The aim is to find the thickness of a hydrogen-capped film with (100) faces that brings the band gap of SiSn (Pmma) to 1.7 eV, within a tolerance of 0.1 eV. The calculations are carried out with PBE in VASP 6.6.1. Only the settings 4.2, 6.3, 8.4 and 10.5 Å were available for the calculations.

The initial run at 10.5 Å returned 0.8 eV. Because the first run was made at the extreme setting and its result was too low, the search can proceed in one direction only. The run at 8.4 Å followed and gave 1.1 eV. The direction was correct but the step too small. Continuing to 4.2 Å gave 1.7 eV. The run at 4.2 Å gives 1.7 eV, which satisfies the target. This concludes the search, which required three runs.